Goal: find, among 8 crystals that contain ruthenium, a crystal whose mean nearest-neighbour distance is within 0.007 Å of 2.568 Å. The mean nearest-neighbour distance of each candidate is calculated separately with r2SCAN+SOC in VASP. The mean atomic mass of each candidate is already known and listed below.

```
candidate  structure  mean atomic mass (u)
AlRu       CsCl type                  64.0
Nb2CuRu       P4/mmm                  87.6
RuGe       CsCl type                  86.8
Al2CuRu       P4/mmm                  54.6
RuSi       CsCl type                  64.6
PtRu       CsCl type                 148.1
AgRu       CsCl type                 104.5
ScRu       CsCl type                  73.0
```

For crystals that contain ruthenium, earlier results indicate that the mean nearest-neighbour distance is mostly larger where the mean atomic mass is higher. The choice of candidates follows this trend.

Candidate 1, PtRu, yields 2.678 Å.

Above target, so the search moves to AgRu, with a lower mean atomic mass (104.5 u), and obtains 2.710 Å.

For AgRu, the rule of thumb fails: the result moved away from the target. The mean atomic mass alone does not settle the matter, so the search goes on. Since the value is above the target, the next candidate has a lower mean atomic mass: Al2CuRu at 54.6 u, giving 2.566 Å.

With this result the crystal in question is found, after three runs.